### Pressure as a control on the mean nearest-neighbour distance of Ba2CdGeO5 (Pmm2)

The aim here is to find the pressure at which Ba2CdGeO5 (Pmm2) attains a mean nearest-neighbour distance of 2.115 Å, to within 0.003 Å. The mean nearest-neighbour distance is computed with PBE in VASP. Calculations are available only at the following settings: 0, 3, 6 and 12 GPa.

Starting at 0 GPa, the result is 2.138 Å.

The current value is too high, and the physics offers a clear guide here: pressure usually brings the atoms closer together. Following this, the search turns to 3 GPa, where the value is 2.115 Å.

That result is close enough to the target, so no further runs are needed. In total the search took two runs.